For Nb2AsP (Imm2), I searched for the biaxial strain in the (001) plane that gives a density of 7.329 g/cm³, within 0.010 g/cm³. The runs used PBEsol in GPAW 26.7.0. At the moment the only settings I can compute are -0.8, 0, +0.8 and +1.6 %.

I started at -0.8 %. That gives 7.476 g/cm³. The current value is too high. The relevant fact here is that stretching a crystal usually lowers its density. Following it, the next setting is +0.8 %. That run gives 7.356 g/cm³.

The direction was right, the distance too short. The next run, at +1.6 %, gives 7.292 g/cm³. I ran out of settings to try. The target of 7.329 g/cm³ is bracketed by +0.8 % and +1.6 %, which sit next to each other. Neither result is close enough. The best available is +0.8 %, at 7.356 g/cm³. Drawing a straight line between the two results, the target would fall at about +1.14 %.